The aim was to identify, among 14 crystals that contain titanium, a crystal whose formation energy equals -1.2512 eV/atom to within 0.1000 eV/atom. Calculations at the HSE06 level were run with the unnamed plane-wave code for one candidate at a time. For each candidate, the mean nearest-neighbour distance was determined in earlier calculations. These values are listed in the following table.

```
candidate   structure  mean nearest-neighbour distance (Å)
TiCrSiC3         P3m1                                 1.93
Zr2TiSiO8        Cmm2                                 1.89
TiGeN2O            Cc                                 1.79
HfTi2MoN4        Pmm2                                 2.13
Ti4CN2         I4/mmm                                 2.06
HfTi2TaN4        Pmm2                                 2.15
MgTiO3            R3c                                 1.88
ZrHfTiAlN        Pmma                                 2.31
Ti3Pd           Pm-3n                                 2.59
Ti4CN3         I4/mmm                                 2.09
HfTiZn2O6          R3                                 1.96
TiAlCu2        P4/mmm                                 2.60
Ti2Mo2SiGe       P4mm                                 2.56
TiV2N          P4/nmm                                 2.09
```

Among crystals that contain titanium, a larger mean nearest-neighbour distance has mostly been found together with a higher formation energy in earlier results. The choice of the next candidate is guided by this. TiCrSiC3 was calculated first, yielding a formation energy of 0.1231 eV/atom. Since the last result was too high, a candidate with a smaller mean nearest-neighbour distance was taken. For TiGeN2O (1.79 Å), -1.2494 eV/atom was obtained. This crystal is therefore the one that was sought, and the search is ended.